Among 12 crystals that contain zinc, I looked for one with a maximum zone-centre phonon frequency without LO shift of 744.87 cm⁻¹ to within 20.00 cm⁻¹, running r2SCAN in the unnamed code on one candidate after the other.

Earlier calculations give the bulk modulus for every candidate, listed below.

| candidate | bulk modulus (GPa) |
|---|---|
| MgZnSn4O10 (Amm2) | 156 |
| LaZn (CsCl type) | 49 |
| Mg2ZnAg (Heusler) | 64 |
| ZnGeP2 (I-42d) | 84 |
| TiZn3 (Cu3Au type) | 113 |
| Zn3TeSeS (P3m1) | 62 |
| ZnSnO3 (R-3) | 170 |
| Zn3Au (Cu3Au type) | 116 |
| ZnAg2SnS4 (I-4) | 62 |
| ZnO (wurtzite) | 150 |
| K2ZnCdP2 (P-6m2) | 37 |
| ZnS (P6_3mc) | 78 |

Among crystals that contain zinc, a higher bulk modulus has mostly gone with a higher maximum zone-centre phonon frequency without LO shift in earlier results, so the next candidate is chosen accordingly. First up is ZnGeP2. Its maximum zone-centre phonon frequency without LO shift comes out at 393.57 cm⁻¹. Since the value falls short, a candidate with a higher bulk modulus comes next. That is MgZnSn4O10 (156 GPa), which gives 752.63 cm⁻¹. That result is within the tolerance of the target, so this is the crystal the search was after.